Identifying a candidate with the required maximum zone-centre phonon frequency without LO shift among crystals that contain sulfur

Using UPET with PET-OMat-S+D3(BJ), the maximum zone-centre phonon frequency without LO shift is calculated for candidates from 10 crystals that contain sulfur, one at a time, until one reaches 472.60 cm⁻¹ within 8.00 cm⁻¹.

The mean nearest-neighbour distance of each candidate is known from earlier calculations and is listed below.

```json
[
  {"candidate": "WMoTeS3 (P3m1)", "mean nearest-neighbour distance (Å)": 2.46},
  {"candidate": "H2C9S2Br2N2 (P-1)", "mean nearest-neighbour distance (Å)": 1.40},
  {"candidate": "ZnIn2S4 (P6_3mc)", "mean nearest-neighbour distance (Å)": 2.44},
  {"candidate": "Cd6SeS5 (P-62m)", "mean nearest-neighbour distance (Å)": 2.71},
  {"candidate": "CdSnS2 (R3m)", "mean nearest-neighbour distance (Å)": 2.55},
  {"candidate": "AlS (P6_3/mmc)", "mean nearest-neighbour distance (Å)": 2.31},
  {"candidate": "MgCd4TeS4 (I-4m2)", "mean nearest-neighbour distance (Å)": 2.55},
  {"candidate": "PtSn2S6 (P-3m1)", "mean nearest-neighbour distance (Å)": 2.52},
  {"candidate": "Al2SeS (P-6m2)", "mean nearest-neighbour distance (Å)": 2.38},
  {"candidate": "Hf3SeS5 (R3)", "mean nearest-neighbour distance (Å)": 2.55}
]
```

Previous results show a tendency, within crystals that contain sulfur, for a larger mean nearest-neighbour distance to go with a lower maximum zone-centre phonon frequency without LO shift. This informs the order in which candidates are examined.

PtSn2S6 is taken first, and its maximum zone-centre phonon frequency without LO shift is 359.70 cm⁻¹.

Since the result is below the target, ZnIn2S4 is chosen next for its smaller mean nearest-neighbour distance of 2.44 Å. Its result is 368.02 cm⁻¹.

Drawing a straight line through the two latest results gives a mean nearest-neighbour distance of about 1.43 Å. H2C9S2Br2N2, with 1.40 Å, is the nearest of those remaining and gives 3120.20 cm⁻¹.

A straight line through the two most recent results gives an estimated mean nearest-neighbour distance of 2.40 Å for the target. Al2SeS, whose mean nearest-neighbour distance of 2.38 Å is the nearest available, gives 470.62 cm⁻¹.

This meets the target of 472.60 cm⁻¹ to within tolerance, and the search among the crystals ends.